# Strain along [100] under uniaxial stress and the volume per atom of ZrHf3CN3 (Pm)

Calculations with PET-OMAD-S in UPET show at which strain along [100] under uniaxial stress the volume per atom of ZrHf3CN3 (Pm) comes to 11.75 Å³, within 0.01 Å³. The calculations can be done at 0, +0.8, +1.6 and +2.4 % only.

First, a run at +1.6 %. It gives 11.81 Å³.

The value so far is too high. It is known that stretching a crystal usually gives it more volume. The next run therefore used +0.8 % and gave 11.75 Å³.

This is within the tolerance, and the search ends.